The aim is to find the pressure that brings the lattice parameter a of ZrAl3 (I4/mmm) to 3.90 Å, with a tolerance of 0.01 Å. Runs were done with PET-OMAD-S in UPET. Runs can only be performed at the following settings: 0, 2.5, 5 and 7.5 GPa.

Starting at 0 GPa, the result is 3.99 Å. The value so far is too high. Since pressure usually shortens the lattice parameters, the next run uses 5 GPa, which gives 3.93 Å. A linear estimate from the last two runs puts the target at about 7.5 GPa. The closest setting available, 7.5 GPa, was used and gives 3.90 Å. The result is close enough to the target of 3.90 Å, and three runs were needed in total.